### Protocol: the pressure needed for a target density of La2ScFeO6 (P4/mmm)

At which pressure does the density of La2ScFeO6 (P4/mmm) come to 6.637 g/cm³, within 0.020 g/cm³? I settle this with PBE calculations in GPAW. The set of settings I can compute is fixed to 0, 3, 6 and 9 GPa, and no other setting can be checked.

At 0 GPa, the first calculation yields 6.313 g/cm³.

So far the value is too low. It is known that pressure raises the density. I therefore choose 6 GPa as the next setting and obtain 6.534 g/cm³.

The linear estimate from the last two runs is about 8.8 GPa. The closest setting is 9 GPa. It gives 6.634 g/cm³.

That meets the target of 6.637 g/cm³ within the tolerance, and the search ends after three runs.